Among 10 crystals of space group C222_1, the task is to find one with a band gap of 5.505 eV, within 0.100 eV. Candidates were run with LDA in GPAW 26.7.0, one by one. The crystal structures were relaxed beforehand with r2SCAN, a different method from the one used for the values here.

We already know the mean atomic mass for all candidates, as shown below.

<table>
<tr><th>candidate</th><th>mean atomic mass (u)</th></tr>
<tr><td>TiVW2N2</td><td>82</td></tr>
<tr><td>Hg3Te2Se</td><td>156</td></tr>
<tr><td>AlGa2In2Sb5</td><td>100</td></tr>
<tr><td>AlGa2AsP2</td><td>51</td></tr>
<tr><td>SnO2</td><td>50</td></tr>
<tr><td>AlGa2Sb2As</td><td>81</td></tr>
<tr><td>SiS2</td><td>31</td></tr>
<tr><td>SiSe2</td><td>62</td></tr>
<tr><td>AlGa2AsN2</td><td>45</td></tr>
<tr><td>AlPO4</td><td>20</td></tr>
</table>

Earlier results for crystals of space group C222_1 show that those with a higher mean atomic mass mostly have a smaller band gap. This guides the choice of the next candidate.

A first calculation for SiS2 yields a band gap of 2.514 eV. The value falls short, which points to a crystal with a lower mean atomic mass. Next is AlPO4 (20 u), giving 5.477 eV. That settles it. This crystal is the one looked for, after two runs in total.